## Screening of crystals of three elements for a target formation energy

Among 9 crystals of three elements, the aim was to find one with a formation energy of -2.207 eV/atom within 0.060 eV/atom. The formation energy was calculated for one candidate at a time with PBEsol in GPAW. For each candidate, the mean nearest-neighbour distance was already available from earlier calculations and is listed here.

| candidate | structure | mean nearest-neighbour distance (Å) |
|---|---|---|
| Ti2Si3Ge | P2/c | 2.55 |
| TiNi2Sb | P6_3/mmc | 2.50 |
| Cd5HgSe6 | P-3m1 | 2.81 |
| KClF2 | R-3m | 2.08 |
| Fe2GeSn | P-6m2 | 2.51 |
| Ni2AuGe | Heusler | 2.57 |
| CaZnO2 | I4_1/amd | 2.07 |
| AlIn3Bi4 | P3m1 | 2.85 |
| Sn4SeS3 | Pmmm | 2.87 |

For crystals of three elements, previous results indicated that a larger mean nearest-neighbour distance was mostly accompanied by a higher formation energy. This trend was used to choose the next candidate. A first calculation for KClF2 yielded a formation energy of -1.698 eV/atom. Since the value exceeded the target, the next candidate had a smaller mean nearest-neighbour distance. This was CaZnO2 (2.07 Å), which gave -2.170 eV/atom. This crystal was therefore the one sought, and the search ended.